The aim is to identify which of 11 crystals of four elements has a mean nearest-neighbour distance of 1.95 Å within 0.03 Å. Candidates are calculated one after another with PBE in the unnamed plane-wave code.

The candidates are listed below together with their mean atomic mass, which is known beforehand.

| candidate | mean atomic mass (u) |
|---|---|
| TiFe2BiO6 (R3) | 46.45 |
| ScAl2GaO6 (R3) | 26.46 |
| Cs2HgPdCl6 (I4/mmm) | 78.55 |
| TiAu2MoO6 (P4/mmm) | 63.38 |
| TaNbMoSi6 (P2) | 59.81 |
| Fe2RuSbO6 (R3) | 43.05 |
| FeCuSO (P3m1) | 41.86 |
| CaCoAgAs2 (I-4m2) | 71.34 |
| MgZnSeS (P3m1) | 50.18 |
| LaPrV2O6 (P4/mmm) | 47.77 |
| SrZr2PbO6 (P4mm) | 57.33 |

Earlier results for crystals of four elements show that those with a higher mean atomic mass mostly have a larger mean nearest-neighbour distance. This is used to guide the choice of candidates.

1. The search starts with CaCoAgAs2, which gives 2.68 Å.
2. The last result exceeds the target. A candidate with a lower mean atomic mass is therefore calculated: ScAl2GaO6 (26.46 u), which yields 1.93 Å.

This is within the tolerance around the target of 1.95 Å, so this crystal is the one sought. The search is ended after two runs.